Finding a wanted minimum direct gap among crystals of four elements

I sought, among 14 crystals of four elements, a crystal with a minimum direct gap of 4.343 eV within 0.200 eV. The minimum direct gap was computed with HSE06@PBE in GPAW 26.7.0, one candidate at a time. Before these calculations, I relaxed the structures with a different method, PBE. The candidates and their known mean atomic masses are as follows.

| candidate | mean atomic mass (u) |
|---|---|
| CsLiTeO4 (I-4) | 47.3 |
| CdHgTeS (P2) | 118.2 |
| HfZn4SnO8 (P2/m) | 49.1 |
| K2Sr2Si2O7 (P-3) | 32.4 |
| Cs2LiInF6 (Fm-3m) | 50.2 |
| Al4GaAsP4 (Cm) | 37.6 |
| Li2BiAsF12 (P-1) | 32.9 |
| CsTlSnF6 (P3m1) | 63.3 |
| KLaSn2O6 (P4/mmm) | 51.1 |
| Ba2ZnBiAs (Ima2) | 124.8 |
| Li6Se2ICl (P4/mmm) | 36.2 |
| Rb2SnPbBr6 (P4/mmm) | 97.6 |
| RbNaHI (P4mm) | 59.1 |
| K6TaNbO16 (C2) | 31.9 |

To choose among the candidates, I rely on a trend seen in earlier results for crystals of four elements: where the mean atomic mass is higher, the minimum direct gap is mostly smaller. The first candidate is Al4GaAsP4, with a minimum direct gap of 2.465 eV. Too low. The next choice is therefore K6TaNbO16, with a lower mean atomic mass of 31.9 u. Its result is 5.333 eV. A straight line through the last two results puts the target at a mean atomic mass of about 33.9 u. Of the remaining candidates, Li2BiAsF12 comes nearest, at 32.9 u, and it gives 4.916 eV. Too high. The next choice is therefore Li6Se2ICl, with a higher mean atomic mass of 36.2 u. Its result is 4.406 eV. With this, I have found the crystal sought. The search took four runs.